**Finding the biaxial strain in the (0001) plane that gives Li2TaNbO6 (R3) a set volume per atom**

The task: find the biaxial strain in the (0001) plane that gives Li2TaNbO6 (R3) a volume per atom of 10.66 Å³, within 0.02 Å³. We calculate with r2SCAN in VASP 6.6.1. Only a fixed set of settings is available: 0, +0.8, +1.6 and +2.4 %.

The search starts at +1.6 %, with a result of 10.77 Å³. Physics points the way here: stretching a crystal usually gives it more volume. With the value too high, we pick 0 %. The result is 10.54 Å³. A straight line through the last two runs reaches the target at about +0.83 %. The nearest available setting is +0.8 %. It gives 10.65 Å³. We are within the tolerance now, and the search stops after three runs.